**Matching a target volume per atom within crystals that contain selenium**

Among 12 crystals that contain selenium, we look for a volume per atom of 27.15 Å³ within 0.40 Å³, running MACE-MPA-0+D3(BJ) calculations in MACE 0.3.16 for one candidate at a time. The table below lists the mean atomic mass of each candidate, which is already known.

```
candidate           mean atomic mass (u)
BiSbSe3 (R3m)                        114
Ge4SeS7 (P3m1)                        49
Sc2GaInSe6 (P-6m2)                    75
BeCdTeSe (P3m1)                       82
Mo2SeS3 (P-3m1)                       61
SbAs3Te4Se2 (Pm)                     101
WMoSeS3 (Pm)                          76
W4Se5S3 (Pm)                         102
Tl8TeSe4S3 (P3m1)                    136
TiSn2Se2S4 (Cm)                       63
Sb8TeSe5S6 (Pm)                       84
Al8Te2Se3S3 (P3m1)                    50
```

Earlier results for crystals that contain selenium show that those with a higher mean atomic mass mostly have a larger volume per atom, and this guides the choice.

Our first calculation, for Al8Te2Se3S3, yields a volume per atom of 24.94 Å³.

The result is too low, so we move to a crystal with a higher mean atomic mass: TiSn2Se2S4, with 63 u. It gives 21.83 Å³.

Against the rule of thumb, TiSn2Se2S4 takes us further from the target. The mean atomic mass is clearly not all that counts, and we go on. We are below the target and move to a higher mean atomic mass: SbAs3Te4Se2, at 101 u, yields 27.14 Å³.

This is the crystal in question, and the search ends after three runs.